Which of 14 crystals of space group I4/mmm has a mean nearest-neighbour distance of 2.629 Å, within 0.030 Å? The mean nearest-neighbour distance is calculated with r2SCAN in the unnamed code, one candidate at a time.

The mean atomic mass of each candidate is already known and is listed below.

\begin{tabular}{lr}
\hline
candidate & mean atomic mass (u) \\
\hline
Hf2Pb3O7 & 90.9 \\
LiAu2P2 & 92.6 \\
Zr2Pb3O7 & 76.3 \\
Ba2HfO4 & 73.9 \\
Ba4ZrHfPb2O12 & 71.3 \\
W4Mo3 & 146.2 \\
W & 183.8 \\
Ta8Pd & 172.7 \\
Mo & 96.0 \\
Ti2Pb3O7 & 69.1 \\
CsAuBr3 & 113.9 \\
Ti2VCN2 & 31.1 \\
Sr2Zn3As2O2 & 61.5 \\
HoOs2Sn2 & 156.6 \\
\hline
\end{tabular}

Since earlier results for crystals of space group I4/mmm show a higher mean atomic mass mostly going with a larger mean nearest-neighbour distance, the mean atomic mass is used to guide the choice.

The first result is that of Ta8Pd: 2.833 Å. This is above the target, and W4Mo3 is chosen next for its lower mean atomic mass of 146.2 u. It yields 2.735 Å. According to a straight line through the last two results, a mean atomic mass of about 117.5 u should meet the target. The closest of the remaining crystals is CsAuBr3, with 113.9 u, which gives 2.763 Å. The result for CsAuBr3 moved away from the target, against the rule of thumb, so the mean atomic mass is not all that counts. The search continues. With the value too high, a candidate with a lower mean atomic mass follows. Hf2Pb3O7, whose mean atomic mass is 90.9 u, gives 2.188 Å. The last two results, joined by a straight line, point to a mean atomic mass of about 108.5 u. Running Mo (96.0 u), the nearest remaining, gives 2.619 Å. The crystal therefore meets the condition, and no further candidates need to be checked.